Which of 14 crystals of four elements has a Young's modulus of 90.94 GPa, to within 10.00 GPa? The Young's modulus is calculated with PBEsol in Quantum ESPRESSO, one candidate at a time.

The table lists the formation energy for each candidate, taken from earlier calculations.

\begin{tabular}{lr}
\hline
candidate & formation energy (eV/atom) \\
\hline
ZrTi2NbN4 (P4mm) & -1.73 \\
ZnBeTeSe (P3m1) & -0.52 \\
ZnCd2TeS2 (P3m1) & -0.48 \\
MgZnSn2O6 (R3) & -1.88 \\
AlInCu2O4 (P-3m1) & -1.55 \\
Zr2TiNbN4 (P4/mmm) & -1.73 \\
YScAl2N4 (R3m) & -1.52 \\
Sr6BiSbN2 (Fm-3m) & -0.99 \\
ScAlGaN3 (P3m1) & -1.16 \\
ZrSi4GeN8 (F-43m) & -0.97 \\
ZrHfNi4Si4 (Cmmm) & -0.86 \\
Al2InSbAs2 (I-4m2) & -0.23 \\
HfTi2CN2 (I4/mmm) & -1.59 \\
InCu3Rh2O6 (C2/m) & -0.83 \\
\hline
\end{tabular}

In earlier results for crystals of four elements, the Young's modulus was mostly lower where the formation energy was higher. This rule, limited to crystals of four elements, informs the selection. First candidate: ScAlGaN3. It gives 358.62 GPa. Since the value is too high, Al2InSbAs2 is chosen for its higher formation energy of -0.23 eV/atom. Its result is 80.13 GPa. That is too low, so next comes a crystal with a lower formation energy: ZnCd2TeS2, at -0.48 eV/atom. It gives 47.29 GPa. For ZnCd2TeS2, the result moved away from the target rather than towards it. Formation energy is therefore not the whole story. The search continues. Since the value is too low, InCu3Rh2O6 is chosen for its lower formation energy of -0.83 eV/atom. Its result is 111.61 GPa. Too high. The next candidate should have a higher formation energy, so ZnBeTeSe (-0.52 eV/atom) is tried. It gives 86.13 GPa. That result meets the target of 90.94 GPa, and the search stops after five runs.